### Which biaxial strain in the (0001) plane gives Zr2HfS6 (P-3m1) the wanted mean nearest-neighbour distance

The mean nearest-neighbour distance of Zr2HfS6 (P-3m1) is to be brought to 2.5425 Å (tolerance 0.0040 Å) by varying the biaxial strain in the (0001) plane. Each run uses rev-vdW-DF2 in VASP. Only the following settings are open for runs: -4.5, -3, -1.5 and 0 %.

Initial setting -4.5 %. Result: 2.6183 Å. The starting setting was the end of the available range, and its value was too high. The search can move in one direction only. Next: -1.5 %, giving 2.5520 Å. Still short of the target. Next run further on, at 0 %: 2.5401 Å. That meets the target 2.5425 Å within tolerance. Search stopped after three runs.

Each of the runs above appears in the following table, earliest first.

```
strain (%),mean nearest-neighbour distance (Å)
-4.5,2.6183
-1.5,2.5520
0,2.5401
```